Here is the question. At which biaxial strain in the (0001) plane does the minimum direct gap of WMo3S8 (P-6m2) reach 1.326 eV, within 0.020 eV? We answer it with LDA calculations in PySCF. The atoms were not relaxed in these runs. That step had been done before, with PBE+D3(BJ). Nothing between the listed points is computed. The available settings are -1, 0, +1 and +2 %.

Start with 0 %. The value comes out at 1.544 eV. The result is too high. We need a second point to see the trend. At +2 % we get 1.320 eV.

That is close enough to the target. The search took two runs. An interpolation between the runs puts exactly 1.326 eV at roughly +1.95 %.